At what biaxial strain in the (0001) plane is the density of Ga4TeSeS2 (P3m1) equal to 4.618 g/cm³, within 0.010 g/cm³? We settle this with PBE+D3(BJ) calculations in GPAW 26.7.0. In this set of calculations, runs are possible at -1.6, -0.8, 0, +0.8 and +1.6 % and nowhere in between.

At -0.8 %, the first result is 4.726 g/cm³. The current value is too high. From physics, stretching a crystal usually lowers its density, so the search moves on to 0 %. The result is 4.672 g/cm³. From a linear estimate, the target should lie near +0.80 %. The closest setting available is +0.8 %, giving 4.620 g/cm³. This lands close enough to 4.618 g/cm³, and we stop.